## Finding the share of P replaced by As that gives TaP (I4_1md) the wanted lattice parameter c

I looked for the share of P replaced by As at which TaP (I4_1md) has a lattice parameter c of 11.57 Å, allowing 0.02 Å either way, using PBEsol in VASP. Runs are possible only at the following settings: 0, 25, 50, 75 and 100 %.

A first run at 75 % gave a value of 11.51 Å. This value is too low. As one run does not show which way to go, I tried 50 % next, which gave 11.42 Å. Drawing a straight line through the last two results, one arrives at about 92 %. The closest setting available is 100 %, and it gave 11.58 Å. As this is within the tolerance, no further runs were needed. The search took three runs in total.